### Selecting among films with (11-20) faces that contain sulfur by electron affinity

The task is to find a crystal with an electron affinity of 3.99 eV, within 0.03 eV, among 11 films with (11-20) faces that contain sulfur. Each candidate is calculated separately with PBE+D3(BJ) in GPAW. The structures used here come from an earlier relaxation with PBEsol.

The following table gives the band gap of the candidates. The values come from earlier calculations.

\begin{tabular}{lrrr}
\hline
candidate & crystal structure & film & band gap (eV) \\
\hline
Zn2CdSe2S(11-20) & P3m1 & 10.1 Å & 1.74 \\
MgHg2SeS2(11-20) & P3m1 & 8.4 Å & 1.31 \\
BeCdSeS(11-20) & R3m & 7.7 Å & 2.37 \\
Cd2SeS(11-20) & P3m1 & 4.2 Å & 2.46 \\
ZnCdSeS(11-20) & R3m & 10.0 Å & 1.66 \\
LuCuS2(11-20) & P3m1 & 7.6 Å & 1.73 \\
CdZnS2(11-20) & P3m1 & 7.9 Å & 2.20 \\
Mg3ZnS4(11-20) & P-6m2 & 10.6 Å & 2.19 \\
MgZn2CdS4(11-20) & P3m1 & 3.9 Å & 3.10 \\
MgCdTeS(11-20) & P3m1 & 8.6 Å & 1.95 \\
NaBiS2(11-20) & R-3m & 6.0 Å & 0.52 \\
\hline
\end{tabular}

Among films with (11-20) faces that contain sulfur, a larger band gap has in earlier results mostly gone together with a smaller electron affinity. The search draws on this tendency. Starting with BeCdSeS(11-20), we obtain 3.68 eV. Too low a result points to a crystal with a smaller band gap. The choice is MgCdTeS(11-20), with 1.95 eV. It yields 3.88 eV. Through the two latest results we draw a straight line, which meets the target near a band gap of 1.72 eV. We take LuCuS2(11-20), with 1.73 eV, and obtain 2.95 eV. Contrary to the rule of thumb, LuCuS2(11-20) takes the result further from the target. Other factors besides the band gap must play a part. We go on. The next candidate, NaBiS2(11-20), has a smaller band gap of 0.52 eV, since the last result was too low. It gives 3.97 eV. With this result the target is met within the tolerance. This crystal is the answer, and the search took four runs.